Among 13 indium-doped crystals, one with a substitution energy of 4.2 eV, to within 0.3 eV, is sought. Each candidate is calculated in turn with r2SCAN in the unnamed code. Earlier calculations provide the distance to the site's neighbours of all candidates. They are listed here.

| candidate | crystal structure | defect | mean distance to neighbours (Å) |
|---|---|---|---|
| CoSi | CsCl type | In-doped, cell of 32 atoms | 2.609 |
| SrAl2GaSi | P-3m1 | In-doped, cell of 40 atoms | 2.777 |
| AlRu | CsCl type | In-doped, cell of 32 atoms | 2.753 |
| CuAgHgSnS4 | I-4 | In-doped, cell of 32 atoms | 2.475 |
| ZnH4SeN2 | P2_1 | In-doped, cell of 32 atoms | 2.371 |
| Ba3Al3Ga2 | P6_3/mmc | In-doped, cell of 32 atoms | 2.855 |
| TaSiC2 | P3m1 | In-doped, cell of 48 atoms | 2.171 |
| Ge2Sn | P3m1 | In-doped, cell of 24 atoms | 2.628 |
| PdSe2 | Pa-3 | In-doped, cell of 24 atoms | 2.799 |
| Al5Mo | P6_322 | In-doped, cell of 36 atoms | 2.836 |
| ZnCu2SiSe4 | Pmn2_1 | In-doped, cell of 32 atoms | 2.753 |
| BN | wurtzite | In-doped, cell of 72 atoms | 1.924 |
| Cd2Hg2Te3Se | R3m | In-doped, cell of 32 atoms | 2.840 |

Earlier results for indium-doped crystals show that those with a larger distance to the site's neighbours mostly have a lower substitution energy. This trend guided the choice of candidates.

The first candidate is In-doped Cd2Hg2Te3Se, with a substitution energy of −0.3 eV.

The result falls short of the target. In-doped ZnH4SeN2, whose distance to the site's neighbours is smaller at 2.371 Å, follows and gives 1.6 eV.

This is too low, so a crystal with a smaller distance to the site's neighbours is next: In-doped TaSiC2, at 2.171 Å. It gives 2.6 eV.

With the value too low, the next candidate is In-doped BN, with a smaller distance to the site's neighbours (1.924 Å). It yields 9.8 eV.

Expected range for the distance to the site's neighbours: 1.924 Å to 2.171 Å, from the results so far and the search rule. Target: 4.2 eV. No untried candidate falls inside this range. Nearest computed value: 2.6 eV, for In-doped TaSiC2.